Finding the strain along [100] under uniaxial stress that gives Co3Cu3Sn2 (Pmm2) a chosen density of states near the Fermi level

Calculations with PBEsol in GPAW 26.7.0 determine the strain along [100] under uniaxial stress that brings the density of states near the Fermi level of Co3Cu3Sn2 (Pmm2) to 0.875 states/eV per atom within 0.007 states/eV per atom. Only the settings -2.4, -1.2, 0, +1.2 and +2.4 % are available for runs.

First run at 0 % gives 0.912 states/eV per atom. The result is too high, but a single run does not give the direction. At +2.4 %: 0.977 states/eV per atom.

A straight line through the last two results points to about -1.4 %. The nearest setting, -1.2 %, gives 0.878 states/eV per atom. The search is complete after three runs, as this result lies within tolerance.